At which pressure does the mean nearest-neighbour distance of BaNaNbBiO6 (F-43m) reach 2.1472 Å, within 0.0030 Å? PBEsol calculations in Quantum ESPRESSO 7.5 are used to find out. Runs are available only at 0, 4, 8, 12 and 16 GPa.

A first calculation at 8 GPa yields 2.1601 Å.

The last result is too high. Given that pressure usually brings the atoms closer together, the search continues with 12 GPa. The result there is 2.1465 Å.

The search is complete after two runs, since this value is within the tolerance.